### Screening crystals that contain tungsten by formation energy

Which of 11 crystals that contain tungsten has a formation energy of −0.62 eV/atom, within 0.02 eV/atom? Candidates are calculated one at a time with rev-vdW-DF2 using Quantum ESPRESSO.

The table below lists the volume per atom of each candidate. These values come from earlier calculations.

| candidate | structure | volume per atom (Å³) |
|---|---|---|
| WAsF | P-6m2 | 15.9 |
| NbW3Se8 | P-6m2 | 20.9 |
| WMoSe2S2 | P3m1 | 19.3 |
| HfWTe4 | P3m1 | 27.8 |
| WSnSe2S2 | P3m1 | 22.2 |
| NbWSe3S | P3m1 | 20.7 |
| WBiI | P-6m2 | 25.5 |
| Zr2WSnTe8 | P3m1 | 29.2 |
| NbWSe2S2 | P3m1 | 19.9 |
| NbW2Mo3Se6S6 | P-62m | 19.3 |
| WMoSe4 | Pmma | 20.6 |

Candidates are chosen with one trend in mind. In earlier results for crystals that contain tungsten, those with a larger volume per atom mostly show a higher formation energy.

The first candidate is NbWSe2S2. Its formation energy comes out as −0.90 eV/atom. This is too low. So a crystal with a larger volume per atom is next: WSnSe2S2, with 22.2 Å³. It gives −0.34 eV/atom. The linear estimate for the volume per atom is about 21.1 Å³. Of the remaining crystals, NbW3Se8 is closest, at 20.9 Å³. The value is −0.62 eV/atom. NbW3Se8 meets the target with −0.62 eV/atom.